This search finds the biaxial strain in the (001) plane for which the density of Si2GeC (Pmn2_1) equals 3.90 g/cm³ within 0.01 g/cm³. Calculations: PET-MAD-S 1.6, UPET. The available settings are -0.75, 0, +0.75 and +1.5 %. No other settings can be run.

We start at 0 %. The result is 3.97 g/cm³. So far the result is too high. We know that stretching a crystal usually lowers its density. This points to +0.75 %, which gives 3.93 g/cm³. A linear estimate from the last two runs points to about +1.31 %. We run the nearest setting, +1.5 %, and get 3.89 g/cm³. This is within the tolerance, so the search ends.